Among 10 crystals of space group Cm that contain selenium, a crystal with a minimum direct gap of 0.41 eV, within 0.06 eV, is sought. Calculations with TPSS in VASP 6.6.1 are carried out for one candidate after another. All calculations were performed on structures previously relaxed with PBEsol.

Known values of the mean atomic mass for the candidates are given in the following table.

| candidate | mean atomic mass (u) |
|---|---|
| Cd3PbSe2S2 | 95.8 |
| Sn4Se3S5 | 72.7 |
| Zn10TeSe8S | 72.3 |
| Zn2SeS | 60.4 |
| Cd3SeS2 | 80.1 |
| Zn4HgSe2S3 | 71.6 |
| Ge3PbSe4 | 92.6 |
| Ge2Bi2Te3Se2 | 122.7 |
| AlGa2InSe6 | 75.5 |
| MgZn3SeS3 | 49.4 |

A trend known from earlier results for crystals of space group Cm that contain selenium was used: a higher mean atomic mass mostly goes with a smaller minimum direct gap. First, Cd3PbSe2S2 is calculated, giving a minimum direct gap of 1.48 eV. A crystal with a higher mean atomic mass is required, as the last value is too high. Ge2Bi2Te3Se2, whose mean atomic mass is 122.7 u, yields 0.41 eV. The target 0.41 eV is thereby met, so this crystal was taken as the one looked for.